## Finding a chosen minimum direct gap among crystals that contain cadmium

Using GPAW 26.7.0 with HSE06@PBE, candidates among 14 crystals that contain cadmium are calculated one by one until one has a minimum direct gap of 2.18 eV, within 0.20 eV. Geometries come from an earlier relaxation with PBEsol.

Listed below is the mean atomic mass of every candidate, known in advance.

| candidate | structure | mean atomic mass (u) |
|---|---|---|
| MgCdCl4 | I-4 | 46.42 |
| Mg5Cd3Te8 | P222 | 92.47 |
| Zn2Cd2TeSe3 | P3m1 | 90.01 |
| ZnCdTeSe | Pmm2 | 96.09 |
| Zn3CdS4 | Amm2 | 54.60 |
| CaCdF4 | R-3m | 38.08 |
| K2CdSe2O6 | R-3m | 40.41 |
| CdTe2 | Pa-3 | 122.54 |
| Ba2CdHgTe4 | Pmn2_1 | 137.26 |
| Mg4CdHgAs4 | Pm | 70.99 |
| BaCdC2O6 | R-3m | 36.98 |
| CdAl2O4 | spinel | 32.91 |
| Mg3Zn2CdSe6 | P3m1 | 65.83 |
| Ga2CdSe4 | I-4 | 81.11 |

For crystals that contain cadmium, earlier results link a higher mean atomic mass with a smaller minimum direct gap in most cases. Candidates are picked with this in mind.

Starting with K2CdSe2O6, the minimum direct gap comes out at 5.60 eV. Since the value is too high, a crystal with a higher mean atomic mass is chosen next. This is ZnCdTeSe, with 96.09 u, and it gives 1.35 eV. The last two results, joined by a straight line, point to a mean atomic mass of about 85.22 u. Taking Ga2CdSe4, at 81.11 u, gives 2.26 eV. This crystal fits the target, and the search ends after three runs.